# Matching a required maximum zone-centre phonon frequency without LO shift within a set of crystals of three elements

Among 11 crystals of three elements, I look for a maximum zone-centre phonon frequency without LO shift of 344.95 cm⁻¹ within 20.00 cm⁻¹. Each candidate is calculated in turn with PET-OMat-S+D3(BJ) in UPET 0.3.1.

From earlier calculations, I have the following values of mean nearest-neighbour distance for the candidates.

| candidate | mean nearest-neighbour distance (Å) |
|---|---|
| ZnHg2S3 (I-4m2) | 2.45 |
| Zr3Ge3N8 (Imm2) | 1.97 |
| BiSeS (C2/m) | 2.57 |
| VBiC2 (R3m) | 2.01 |
| TaReS4 (Pm) | 2.41 |
| Sc5AlN6 (P4/mmm) | 2.15 |
| LiCdP (half-Heusler) | 2.61 |
| In2AsP (P-4m2) | 2.58 |
| VInC2 (P6_3mc) | 1.95 |
| YScN2 (I4_1/amd) | 2.28 |
| SbBrO (Pnma) | 2.33 |

Earlier results for crystals of three elements show that those with a larger mean nearest-neighbour distance mostly have a lower maximum zone-centre phonon frequency without LO shift. I use this trend to guide the choice of the next candidate.

I begin with YScN2 and find a maximum zone-centre phonon frequency without LO shift of 487.02 cm⁻¹.

The value lies above the target, so I select ZnHg2S3, with a larger mean nearest-neighbour distance of 2.45 Å. I find 286.13 cm⁻¹.

A linear estimate from the last two points gives a mean nearest-neighbour distance of about 2.40 Å. I therefore calculate TaReS4, with 2.41 Å the closest remaining, and get 415.38 cm⁻¹.

For a target of 344.95 cm⁻¹, the results so far narrow the expected mean nearest-neighbour distance to the interval from 2.41 Å to 2.45 Å. None of the untried candidates lies within this interval, and the search therefore ends without a hit. The best result, obtained for ZnHg2S3, was 286.13 cm⁻¹.